Finding a given volume per atom among crystals of space group F-43m

Among 12 crystals of space group F-43m, the aim is one with a volume per atom of 14.5 Å³, within 0.1 Å³. Candidates are calculated one after another with EAM in LAMMPS 22 Jul 2025. For every candidate, the mean atomic mass is known in advance:

| candidate | mean atomic mass (u) |
|---|---|
| TiCoPtMo | 99.46 |
| TiPt4Mo | 154.02 |
| TiCu2Au | 92.98 |
| TiCu2Ag | 70.71 |
| ZrCu5 | 68.16 |
| CoNi2Pd | 70.68 |
| ZrPd5 | 103.89 |
| AlNiCuAg | 64.27 |
| ZrAlFe4 | 56.93 |
| NiCu2Ag | 73.41 |
| TaCoW2 | 151.89 |
| FePd2Pt | 115.94 |

In earlier results for crystals of space group F-43m, the volume per atom was mostly larger where the mean atomic mass was higher. I took this as the guide for the search. For TiPt4Mo, the first candidate, the result is 16.1 Å³. That is too high, so the next candidate has a lower mean atomic mass: FePd2Pt, at 115.94 u. It gives 13.8 Å³. Since the value is too low, the next choice is TaCoW2, whose mean atomic mass is higher at 151.89 u. The result is 15.5 Å³. The search is done and did not find the crystal. Judging from the rule and the three runs made, it should have a mean atomic mass between 115.94 u and 151.89 u, and none of the candidates not yet tried lies between those values. Of what was computed, FePd2Pt came closest at 13.8 Å³.